Using PBE+SOC in SIESTA, I looked for the biaxial strain in the (10-10) plane that brings the density of LiBr (NiAs type) to 3.452 g/cm³, to within 0.008 g/cm³. Keep in mind that we can run it at -3, -2, -1 and 0 %, and at no other setting.

The first setting tried was 0 %, and it gave 3.405 g/cm³. The value so far is too low. Since stretching a crystal usually lowers its density, the next setting belongs on the side that corrects this, so I tried −2 %, which gives 3.506 g/cm³. The linear estimate from the two latest runs is about −0.9 %. At −1 %, the nearest setting available, the result was 3.455 g/cm³. This result is close enough to 3.452 g/cm³, so no further runs are needed. The search took three runs in total.